We search 14 crystals that contain fluorine for a lattice thermal conductivity at 300 K of 19.93 W/(m K), within 0.60 W/(m K), and calculate the lattice thermal conductivity at 300 K for one candidate at a time with PBEsol in Quantum ESPRESSO 7.5. From earlier calculations, I already know the Debye temperature of every candidate:

| candidate | elastic Debye temperature (K) |
|---|---|
| MgF2 (rutile) | 599 |
| KMgF3 (cubic perovskite) | 547 |
| CsCdF3 (cubic perovskite) | 273 |
| SrF2 (fluorite) | 372 |
| K2MgF4 (I4/mmm) | 418 |
| LaOF (R-3m) | 393 |
| SrClF (P4/nmm) | 317 |
| NaF (rock salt) | 482 |
| ZnF2 (rutile) | 396 |
| Cs2NaYF6 (Fm-3m) | 262 |
| BaClF (P4/nmm) | 245 |
| YOF (R-3m) | 505 |
| CaClF (P4/nmm) | 399 |
| K3TeF (Pm-3m) | 240 |

For crystals that contain fluorine, earlier results link a higher Debye temperature to a higher lattice thermal conductivity at 300 K in most cases, and this guides the choice.

1. We start with CaClF, whose lattice thermal conductivity at 300 K comes out at 3.25 W/(m K).
2. Because the result is too low, we move to a higher Debye temperature and choose MgF2 (599 K). Its result is 19.63 W/(m K).

The result falls within the tolerance, so this is the crystal the search is after.